The task is to find the pressure that brings the band gap of S (R-3) to 3.10 eV within 0.04 eV. To this end, calculations were performed with HSE06+D3 in VASP 6.6.1. The runs are restricted to 0, 2, 4 and 8 GPa, and no other settings are available.

The initial run was made at 0 GPa and produced 3.43 eV. The first run used the setting at one end of the range, and its value came out too high. That leaves only the settings on one side, so 4 GPa is tried next. It gives 2.93 eV.

On a straight-line estimate through the last two results, the target lies at about 2.6 GPa. The next run was therefore made at 2 GPa, the nearest possible setting, and gave 3.10 eV. This value agrees with the target of 3.10 eV within the tolerance, and the search ends here.